**The Debye temperature of In2O3 (R-3c) as a function of share of In replaced by Al: search for the target value**

Sought is the share of In replaced by Al at which In2O3 (R-3c) has a Debye temperature of 405.0 K, within 30.0 K. Calculations with PBE in VASP are used. Only 0, 25, 50, 75 and 100 % are supported as settings for new runs.

At 100 %, a value of 986.1 K is obtained. The opening run at the outermost setting gave too high a value. The search was accordingly continued on the only side left, with 50 %, for which 600.0 K was obtained. From a straight line through the last two results, the target is expected at about 25 %. The run at 25 %, the nearest possible, gives 485.9 K. The linear estimate based on the last two runs is 7 %. Taking the nearest available setting, 0 %, yields 412.7 K. This result lies within the tolerance of the target value, so no further runs were made.